A worked example: screening crystals that contain magnesium by minimum direct gap

Here we search among 10 crystals that contain magnesium for a minimum direct gap of 4.283 eV. A result within 0.100 eV counts as a match. We calculate the candidates one after another with SCAN in VASP 6.6.1. Before these calculations, the crystal structures had been relaxed with r2SCAN.

For each candidate, the mean atomic mass is already available. The table below lists it.

| candidate | structure | mean atomic mass (u) |
|---|---|---|
| MgZn2SnO4 | C2/m | 42.2 |
| LaMgScO4 | Aem2 | 38.9 |
| MgZnO2 | P3m1 | 30.4 |
| LaMgAlO4 | Aem2 | 36.3 |
| Mg2SnF6 | P-62m | 31.3 |
| MgHfAl2O6 | R32 | 35.3 |
| MgCdGe2P4 | I-4 | 50.7 |
| MgCdPb2O4 | P4mm | 76.9 |
| MgZn3O4 | R-3m | 35.6 |
| MgZrAl2O6 | R32 | 26.5 |

Among crystals that contain magnesium, a higher mean atomic mass mostly goes together with a smaller minimum direct gap, as earlier results show. This gives us a useful hint for choosing the next candidate. We begin the search with MgCdGe2P4. The result is 1.681 eV. Since the value is too low, a crystal with a lower mean atomic mass is chosen next. This is MgZrAl2O6, with 26.5 u, and it gives 4.358 eV. This matches the target of 4.283 eV, so this crystal is the one we were looking for. The search took two runs.